I looked for the biaxial strain in the (001) plane at which CoNiIrSi6 (I4mm) has a strain normal to the plane of 3.77 %, within 0.40 %. The runs used PBE in GPAW. We can only run it at -3, -1.5, +1.5 and +3 %.

First I tried −1.5 %. The result was 2.04 %. The value so far is too low. We know that a crystal that is stretched in a plane usually gets thinner across it. So I tried −3 % next. It gives 3.98 %. This lies within the tolerance of the target. The search took two runs. Interpolating between runs, exactly 3.77 % would be reached at about −2.84 %.